Which of the crystals of three elements has the wanted effective hole mass

We search 10 crystals of three elements for an effective hole mass of 0.190 mₑ, within 0.030 mₑ, calculating one candidate at a time with PBE in GPAW 26.7.0. Earlier calculations give the band gap of each candidate:

```json
[
  {"candidate": "CaCN2", "structure": "R-3m", "band gap (eV)": 3.6},
  {"candidate": "PbTiO3", "structure": "I4/m", "band gap (eV)": 2.3},
  {"candidate": "Tl2SiF6", "structure": "Fm-3m", "band gap (eV)": 4.9},
  {"candidate": "SnSiO4", "structure": "P6_3", "band gap (eV)": 3.0},
  {"candidate": "Li2CN2", "structure": "I4/mmm", "band gap (eV)": 3.7},
  {"candidate": "AlB6Sb7", "structure": "R3", "band gap (eV)": 0.8},
  {"candidate": "Si2Se3S", "structure": "C2", "band gap (eV)": 2.4},
  {"candidate": "ZrSnO3", "structure": "P4mm", "band gap (eV)": 1.4},
  {"candidate": "Sc2SO2", "structure": "I4/mmm", "band gap (eV)": 1.7},
  {"candidate": "ScGaO3", "structure": "P6_3/mmc", "band gap (eV)": 2.5}
]
```

Within crystals of three elements, earlier results link a larger band gap to a larger effective hole mass in most cases. This points the search to the next candidate.

First comes CaCN2, whose effective hole mass is 0.888 mₑ.

Too high. The next candidate should have a smaller band gap, so we take Si2Se3S (2.4 eV). Its result is 1.054 mₑ.

Contrary to the expectation from its band gap, Si2Se3S is further from the target. We continue with this in mind. To lower the result, we choose AlB6Sb7, whose band gap of 0.8 eV is smaller. The calculation gives 0.195 mₑ.

Its value matches the target of 0.190 mₑ within the tolerance, so this is the crystal the search looked for.